Goal: find the biaxial strain in the (001) plane at which ZnO (rock salt) has a strain normal to the plane of 0.5 %, within 0.1 %. We use PET-MAD-S 1.6+D3(BJ) calculations in UPET 0.3.1. The data set covers -1, -0.5, +0.5 and +1 % and no other settings.

Run 1 is at -1 %. The result is 1.1 %. The value so far is too high. Since a crystal that is stretched in a plane usually gets thinner across it, the next run uses +0.5 %. It gives -0.6 %. A linear estimate places the target at about -0.47 %. So the next run is at -0.5 %, which gives 0.5 %. The target is met at -0.5 %, with 0.5 %, after three runs.